Among 12 crystals of space group Cm, we search for one whose formation energy equals -0.5736 eV/atom to within 0.0500 eV/atom. Each candidate is calculated in turn with r2SCAN in VASP. Earlier calculations provide the volume per atom for all of the candidates, summarised in the table that follows.

```
candidate,volume per atom (Å³)
AlIn2BAs4,22.97
Al3GaS6,18.85
Zn3CuO4,11.77
Al3SbPN,18.56
Ga6Sb5P,27.32
Ge2Bi2Te3S2,31.80
Ga6AsP5,20.64
Zr4HfNbN6,11.75
AlGa2As3,22.80
InPtRuSb,19.30
Si2Sn,24.72
AlIn6Sb2As5,29.31
```

Within crystals of space group Cm, earlier results link a larger volume per atom to a higher formation energy in most cases, which offers a guide for the search. The first candidate is Zn3CuO4, and its formation energy comes out as -1.3385 eV/atom. That falls short of the target, which points to a larger volume per atom. The next candidate is InPtRuSb (19.30 Å³), and it yields -0.2562 eV/atom. Drawing a straight line through the two most recent results, the target corresponds to a volume per atom of roughly 17.09 Å³. Of the candidates left, Al3SbPN (18.56 Å³) is nearest, and its result is -0.5881 eV/atom. This crystal is therefore the one being looked for, and the search stops.